At which share of As replaced by P does the formation energy of Al4SbAs3 (Amm2) reach −0.40 eV/atom, within 0.01 eV/atom? This is answered with PBEsol calculations in GPAW 26.7.0. The available settings are limited to 0, 33.3, 66.7 and 100 %.

Run 1 at 66.7 % yields −0.38 eV/atom. Too high. With one run the direction is unknown, so a second run is made at 0 %: −0.33 eV/atom. A straight line through the last two runs reaches the target at about 93 %. The nearest available setting, 100 %, gives −0.40 eV/atom. The result lies within tolerance. Total: three runs.

All runs described above are listed below in the order performed.

| share replaced (%) | formation energy (eV/atom) |
|---|---|
| 66.7 | −0.38 |
| 0 | −0.33 |
| 100 | −0.40 |